In this example we ask which of 9 crystals that contain tin has a band gap of 0.997 eV, within 0.080 eV. The band gap is calculated for one candidate at a time, using PBEsol in FLEUR. It should be mentioned that the crystal structures were taken from an earlier relaxation with PBE.

We already know the mean atomic mass of all candidates. It is listed below.

| candidate | structure | mean atomic mass (u) |
|---|---|---|
| TiCo2Sn | Heusler | 71.1 |
| CsSnPbCl5 | Fmmm | 79.5 |
| HfSiSn2O8 | C2/m | 47.7 |
| GaSn3 | Fm-3m | 106.5 |
| Ge2SnPb | R3m | 117.8 |
| HfSnO4 | Cmmm | 60.2 |
| CaHgSn2 | P4/mmm | 119.5 |
| KLaSn2O6 | P4/mmm | 51.1 |
| SiSnC2 | P3m1 | 42.7 |

Earlier results for crystals that contain tin show that those with a higher mean atomic mass mostly have a smaller band gap. We use this trend to guide our choice.

1. A first calculation is made for TiCo2Sn. The result is 0.000 eV.
2. The result falls short of the target. Following the rule of thumb, we move to a lower mean atomic mass and calculate SiSnC2, whose mean atomic mass is 42.7 u. The result is 0.964 eV.

Since the value lies within the tolerance, this is the crystal we set out to find. In total the search required two runs.